### Which biaxial strain in the (10-10) plane brings the density of Sb (R-3m) to its target value

Our aim was to locate the biaxial strain in the (10-10) plane at which Sb (R-3m) has a density of 6.89 g/cm³, allowing a deviation of 0.01 g/cm³, and we did this through a series of PBEsol calculations in VASP. The set of settings we were able to run comprises -2.25, -1.5, -0.75 and 0 % and nothing else.

The search opened with a run at 0 %, which gave 6.77 g/cm³. The value obtained so far was too low, and since stretching a crystal usually lowers its density, the search moved to -1.5 %, which gave 6.89 g/cm³. The result matches the target of 6.89 g/cm³ within the tolerance, and with two runs made the search was finished.